This section looks for the biaxial strain in the (0001) plane at which the band gap of NaInO2 (R-3m) comes to 1.92 eV (to within 0.01 eV). The calculations use PBEsol in Quantum ESPRESSO 7.5. Calculations can be run only at the following settings: 0, +1.2, +2.4 and +3.6 %.

The search starts at 0 %. The result there is 2.02 eV. With the first setting already at the limit of the range and its result too high, every remaining candidate lies on one side. Next in line is +1.2 %, with a result of 1.96 eV. From the last two runs, a linear estimate places the target near +2.0 %. The run at +2.4 %, the nearest available, yields 1.89 eV. The target of 1.92 eV lies between the results for +1.2 % and +2.4 %, which are neighbouring settings, yet neither result falls within the tolerance. The closer of the two is +2.4 %, with 1.89 eV. A straight line between the two results reaches the target at about +1.9 %.